## Screening crystals that contain titanium for a chosen density

Question: which of the 15 crystals that contain titanium has a density of 4.22 g/cm³, within 0.20 g/cm³? I calculate the density with PBE+rVV10L in VASP 6.6.1, one candidate at a time. Known mean atomic mass of each candidate:

```
candidate	structure	mean atomic mass (u)
TiNbCN	P4/mmm	41.70
Ti2AlPt	P3m1	79.45
TiWTe2Se2	P3m1	107.47
Ba2TiRuO6	Fm-3m	51.96
TiSn2Se6	P-3m1	84.35
Li2TiCu2S4	Cm	35.23
TiTaW2	P4/mmm	149.12
Sr2TiPbO6	P4mm	52.63
Ba2TiTaO6	P4/mmm	59.95
Zr2TiN3	P-3m1	45.39
Sr2HfTiO6	P4mm	49.76
TiN	rock salt	30.94
ZrTiO4	Pc	33.85
TiSi	Pnma	37.98
Ti2SeS3	P3m1	45.15
```

My choice follows earlier results for crystals that contain titanium, in which a higher mean atomic mass mostly came with a higher density. I begin with Li2TiCu2S4 and get 3.17 g/cm³. Below target, so I go to Sr2HfTiO6, with a higher mean atomic mass of 49.76 u, and get 6.28 g/cm³. The linear estimate from the last two results is a mean atomic mass of roughly 40.14 u. The closest remaining candidate is TiNbCN, at 41.70 u. Result: 6.56 g/cm³. For TiNbCN the value went the wrong way despite its mean atomic mass, so the rule of thumb does not hold every time. The search continues. Since the value is too high, I pick TiSi, whose mean atomic mass is lower at 37.98 u. Result: 4.26 g/cm³. This is the crystal I was looking for, and the search ends after four runs.